The goal is a density of states near the Fermi level of 0.42 states/eV per atom for Ni2PtRuSi4 (Pm), within 0.01 states/eV per atom. We vary the strain along [100] under uniaxial stress and calculate with PBE in CP2K. Calculations are available only at -1.5, 0, +1.5 and +3 %.

A first run at 0 % yields 0.38 states/eV per atom. The result is too low. To find the direction, we run at +1.5 % and obtain 0.34 states/eV per atom.

A straight line through the last two points meets the target near -1.5 %. We take -1.5 %, the nearest setting, which gives 0.43 states/eV per atom. This is within the tolerance of the target, so the search stops.